This search asks at which share of Zr replaced by Hf the band gap of ZrO2 (Pca2_1) reaches 4.45 eV, within 0.01 eV. r2SCAN+D3(BJ)-ATM calculations in the unnamed code answer it. Runs exist only at the following settings: 0, 25, 50, 75 and 100 %.

At 100 %, the first calculation yields 4.96 eV. A value that is too high at the outermost setting leaves only one direction open. The search therefore tries 75 % next and obtains 4.67 eV. A straight line through the last two runs reaches the target at about 56 %. The nearest available setting is 50 %, which gives 4.48 eV.

The result approaches the target but stops short, so we push on to 0 % and get 4.41 eV. A straight line through the two latest runs hits the target at roughly 29 %. At 25 %, the nearest available setting, the result is 4.45 eV. This lies within the tolerance, so the search stops.